Candidates for a given effective electron mass among crystals of four elements

The question addressed is which of 11 crystals of four elements has an effective electron mass of 0.39 mₑ, within 0.06 mₑ. The effective electron mass is calculated one candidate at a time with optB88-vdW in SIESTA. The crystal structures had been relaxed with PBE before these calculations were made. The following table lists the minimum direct gap of the candidates, taken from earlier calculations.

```
candidate            minimum direct gap (eV)
RbPb2IO6 (Fm-3m)                         1.9
Zn2Al3InO8 (Cm)                          2.3
MgHgW2O8 (P2)                            2.7
SrSn2PbO6 (I4mm)                         0.6
La2YAlO6 (P4/mmm)                        1.9
MgZnW2O8 (P2)                            3.0
K2TaNbO6 (P4mm)                          2.3
AlGa2BN4 (Pm)                            2.9
ZrSiN2O (Cc)                             3.2
Ba3Ti2SnO9 (P4/mmm)                      2.0
Si2GeSn3N8 (Pm)                          1.1
```

The selection is guided by a trend seen in earlier results for crystals of four elements: where the minimum direct gap is larger, the effective electron mass is mostly larger as well.

A first calculation was made for ZrSiN2O, giving 2.27 mₑ.

That is too high, so the next candidate should have a smaller minimum direct gap: Si2GeSn3N8, with a minimum direct gap of 1.1 eV. It gives 0.23 mₑ.

To bring the result up, a candidate with a larger minimum direct gap is needed. The next calculation is for RbPb2IO6, with a minimum direct gap of 1.9 eV, and gives 0.39 mₑ.

This crystal is therefore taken to be the one sought, and the search is concluded after three runs.